### Tuning the in-plane stress of ZnCd3Te4 (Cm) by biaxial strain in the (001) plane

We seek the biaxial strain in the (001) plane at which ZnCd3Te4 (Cm) has an in-plane stress of -0.8 GPa, to within 0.2 GPa. The in-plane stress is calculated with LDA using SIESTA 5.4.2. Consider only -3, -1.5, +1.5 and +3 %, since runs at any other setting are not possible here.

The first run, at +3 %, gives 1.6 GPa. The value so far is too high. Since more stretching needs more tensile stress, the next setting is +1.5 %. It gives 0.8 GPa. Drawing a straight line through the last two results puts the target near -1.5 %. The closest setting available is -1.5 %. It gives -0.9 GPa. The tolerance is satisfied, and the search is complete.

The complete sequence of runs is summarized below.

```
strain (%)  in-plane stress (GPa)
3                             1.6
1.5                           0.8
-1.5                         -0.9
```